# Target mean nearest-neighbour distance of MgZn2O3 (P3m1) and the corresponding biaxial strain in the (0001) plane

A mean nearest-neighbour distance of 1.9623 Å, within 0.0008 Å, was sought for MgZn2O3 (P3m1) by varying the biaxial strain in the (0001) plane. All runs were performed with PET-MAD-S 1.6 in UPET 0.3.1. Runs are restricted to the settings -0.75, 0, +0.75 and +1.5 %.

At 0 %, the first calculation yielded 1.9681 Å.
The result up to this point was too high. This, together with the fact that stretching a crystal usually moves its atoms apart, led to -0.75 % being calculated next, and 1.9626 Å was obtained.
As this falls within the tolerance, no further settings were examined.